For MgTiB2O6 (R-3), we need the biaxial strain in the (11-20) plane at which its strain normal to the plane comes to -0.429 % within 0.080 %. We find it with PBE runs in VASP. Only the settings -1.6, -0.8, +0.8 and +1.6 % are available for runs.

The first run, at -1.6 %, gives 0.813 %. Next comes +0.8 %, chosen because a crystal that is stretched in a plane usually gets thinner across it and the value so far is too high. This run gives -0.395 %. That is close enough to the target of -0.429 %, and the search stops here.